I looked for one of 14 crystals that contain titanium with a volume per atom of 31.922 Å³ within 0.400 Å³, calculating the candidates one by one with PET-OMat-S in UPET. For guidance, the table below gives the known mean atomic mass of each candidate.

| candidate | mean atomic mass (u) |
|---|---|
| Ba3ZrTi2O9 (P4mm) | 49.53 |
| CaTiCo10 (P6/mmm) | 56.44 |
| Ti3Sb (P6_3/mmc) | 66.34 |
| Sr2HfTiO6 (Pmm2) | 49.76 |
| ZrHfTiPdSi4 (Pm) | 67.04 |
| TiNi4W (F-43m) | 77.75 |
| Li3TiAl2O6 (C2/m) | 18.22 |
| Zr2HfTi4TaSi8 (Cm) | 59.88 |
| HfTiS4 (Pc) | 59.10 |
| TiCrSb2 (P-3m1) | 85.85 |
| Ti4ZnAu (C2/m) | 75.64 |
| TiAlIrRu (P4mm) | 92.03 |
| TiGa2InSb4 (Pmm2) | 98.65 |
| Ba3ZrTi2O9 (P4/mmm) | 49.53 |

For crystals that contain titanium, previous results suggest that where the mean atomic mass is higher, the volume per atom is mostly larger too. I let that guide the search.

For Zr2HfTi4TaSi8, the first candidate, the volume per atom came out as 15.944 Å³. The value falls short, which calls for a higher mean atomic mass. TiGa2InSb4, with 98.65 u, gave 32.192 Å³. This crystal fits the target, so no further candidates needed checking.